**Searching chlorine-doped crystals for a wanted change in volume per atom**

In this exercise, the change in volume per atom of 12 chlorine-doped crystals is calculated one at a time with PBEsol in VASP until one comes within 0.200 % of 1.147 %.

Known from earlier calculations, the distance to the site's neighbours of each candidate is given in the following table.

| candidate | crystal structure | defect | mean distance to neighbours (Å) |
|---|---|---|---|
| MgO | rock salt | Cl-doped, cell of 32 atoms | 2.358 |
| CoSbS | P2_13 | Cl-doped, cell of 24 atoms | 2.446 |
| IrO2 | P4_2/mnm | Cl-doped, cell of 24 atoms | 2.193 |
| Mg4ZnO5 | Immm | Cl-doped, cell of 50 atoms | 2.377 |
| SnSiO4 | P2_1 | Cl-doped, cell of 24 atoms | 2.230 |
| TiO2 | Fd-3m | Cl-doped, cell of 24 atoms | 2.366 |
| Zn3Al2S6 | R3 | Cl-doped, cell of 33 atoms | 2.395 |
| CdSe | zinc blende | Cl-doped, cell of 32 atoms | 2.786 |
| Al3GaO6 | R3 | Cl-doped, cell of 40 atoms | 2.272 |
| Zn5CdS6 | P3m1 | Cl-doped, cell of 36 atoms | 2.596 |
| CdTe | zinc blende | Cl-doped, cell of 32 atoms | 2.842 |
| In2TeC | R3m | Cl-doped, cell of 28 atoms | 2.889 |

Earlier results for chlorine-doped crystals show that those with a larger distance to the site's neighbours mostly have a smaller change in volume per atom, and this guides the choice.

As a first candidate, Cl-doped CdTe gives 0.179 %.

Too low. A smaller distance to the site's neighbours is needed, so Cl-doped CdSe (2.786 Å) is next, giving 1.187 %.

Here the search ends, since this is the crystal we wanted.